The question was at which pressure the band gap of NaN3 (R-3m) reaches 4.984 eV, to within 0.020 eV. I've tried to answer it with HSE06@PBE calculations in GPAW 26.7.0. I should mention that the crystal structures were relaxed beforehand with PBEsol, not with the method used here. We can run at 0, 3, 6 and 9 GPa, but not at anything in between or beyond those.

At 0 GPa, the starting point, the result was 5.292 eV. The first run used a setting at one end of the range, and its result was too high. That leaves only the settings on one side, so I tried 3 GPa next, which gave 5.134 eV. Fitting a straight line to the last two runs points to about 5.8 GPa. The run at 6 GPa, as close to that as the settings allow, gave 4.982 eV. That falls within the tolerance, so no further runs were needed.